# Selecting from crystals that contain indium by band gap

Target: a band gap of 0.66 eV, within 0.05 eV, among 9 crystals that contain indium. Candidates are computed one by one using PBE in CP2K. Known values of the mean atomic mass for the candidates:

```
candidate	structure	mean atomic mass (u)
MgIn2SiO6	P-6m2	37.8
Al4GaIn2As7	Imm2	66.6
In5As4P	I-4m2	90.5
Ga5InAs6	Cm	76.1
InCuSnBi	P3m1	126.5
Al3GaIn2N6	P31m	38.7
YScIn2N4	Pmm2	52.4
GaIn4SbAs4	I-4m2	95.0
Li2InPb	I4/mmm	84.0
```

For crystals that contain indium, earlier results mostly pair a higher mean atomic mass with a smaller band gap, and this guides the search.

For GaIn4SbAs4, the first candidate, the result is 0.00 eV. Too low. Next is Al4GaIn2As7, with the lower mean atomic mass of 66.6 u, giving 0.50 eV. A linear estimate from the last two results points to a mean atomic mass near 57.5 u, so we take YScIn2N4 (52.4 u), the nearest remaining, and get 1.21 eV. After three runs, the search stops without a find. Going by the results and the search rule, the mean atomic mass should be between 52.4 u and 66.6 u, and none of the remaining candidates has a value in that range. The closest was Al4GaIn2As7, with 0.50 eV.